**Finding the pressure at which CuPt (R-3m) reaches a given density**

I looked for the pressure at which the density of CuPt (R-3m) comes to 17.27 g/cm³, within 0.06 g/cm³, using PBEsol in the unnamed code. The available settings for runs are 0, 5, 10, 15 and 20 GPa, and no others.

Run one, at 0 GPa: 16.02 g/cm³. The value so far is too low. Since pressure raises the density, the next run was 5 GPa, which gave 16.36 g/cm³. The last two runs give a linear estimate of about 18.4 GPa. The next run is at 20 GPa, the nearest setting, and gives 17.23 g/cm³. That is close enough to 17.27 g/cm³, so no further runs are needed.